## Finding a crystal with a target formation energy among crystals of space group Cmcm

Among 12 crystals of space group Cmcm, we want one with a formation energy of −0.489 eV/atom, give or take 0.090 eV/atom. The calculations use PBE+U in VASP and treat one candidate per run. Each candidate's mean atomic mass is known in advance. The values are:

| candidate | mean atomic mass (u) |
|---|---|
| Co2SbAsO6 | 41.05 |
| Gd2Al5Ga | 64.89 |
| NaVHgO4 | 48.36 |
| Eu3GaCo3 | 100.34 |
| MnCd2OF4 | 46.47 |
| GdMn5P3 | 58.32 |
| Na2CrOF4 | 23.75 |
| CsNiSnF7 | 44.33 |
| EuAl3Ni2 | 58.38 |
| CrCoF5 | 29.42 |
| BaNi2B2O7 | 32.36 |
| CrIn2O5 | 45.20 |

In earlier results for crystals of space group Cmcm, the formation energy has mostly been higher where the mean atomic mass is higher, so the mean atomic mass serves as a guide for picking candidates. First up is Na2CrOF4, with a result of −2.756 eV/atom. Too low, so we choose a higher mean atomic mass. The next candidate is Gd2Al5Ga (64.89 u), which gives −0.364 eV/atom. Drawing a straight line through the last two results, we expect the target near a mean atomic mass of 62.74 u. The closest remaining candidate is EuAl3Ni2 at 58.38 u, which gives −0.533 eV/atom. This crystal therefore meets the target of −0.489 eV/atom, and the search is complete after three runs.